The objective is a density of states near the Fermi level of 0.393 states/eV per atom for MnCdTe2 (P312), to within 0.007 states/eV per atom, by adjusting the share of Cd replaced by Zn. Each run is a PBE calculation in GPAW 26.7.0. Only the following settings can be evaluated: 0, 33.3, 66.7 and 100 %.

The search begins at 0 %, which gives 0.370 states/eV per atom. The opening run was placed at the end of the range and returned a value below the target. This leaves candidate settings on one side only. The run at 33.3 % follows and yields 0.407 states/eV per atom. No setting is found. The target of 0.393 states/eV per atom falls between the results of 0 % and 33.3 %, which are adjacent settings, and neither is within the tolerance. The result for 33.3 %, 0.407 states/eV per atom, is the closer of the two. Linear interpolation gives about 21 % as the setting that would meet the target.